Selecting from films with (110) faces by electron affinity

The question is which of 10 films with (110) faces has an electron affinity of 4.051 eV. A tolerance of 0.100 eV is allowed. Each candidate is calculated one at a time with r2SCAN in GPAW 26.7.0. A separate relaxation with PBE gave the crystal structures. Earlier calculations give the band gap of each candidate. The table lists these values.

```
candidate       crystal structure                     film  band gap (eV)
AlAs(110)             zinc blende                    6.1 Å          0.577
SiSe2(110)                  I-42d                   12.1 Å          2.281
SiC(110)              zinc blende         12.4 Å, H-capped          2.217
ScAl2GaN4(110)               P4mm                    4.3 Å          1.414
GaAs(110)                       –  10 Å, As at the surface          1.154
AlCuTe2(110)                I-42d                   10.8 Å          1.166
CsI(110)                CsCl type                    9.9 Å          3.981
LiSi2N3(110)                    –   9 Å, Li at the surface          4.174
SiGe(110)             zinc blende          4.0 Å, H-capped          2.421
InCuTe2(110)                I-42d                    6.7 Å          0.709
```

Earlier results for films with (110) faces show a pattern. Those with a larger band gap mostly have a smaller electron affinity. This guides the choice.

The first calculation is for ScAl2GaN4(110). It yields 2.910 eV. The result lies below the target. So we move to a smaller band gap. InCuTe2(110), with 0.709 eV, gives 4.306 eV. The result lies above the target. So we move to a larger band gap. GaAs(110), with 1.154 eV, gives 4.085 eV. The result meets 4.051 eV. So this crystal is the answer.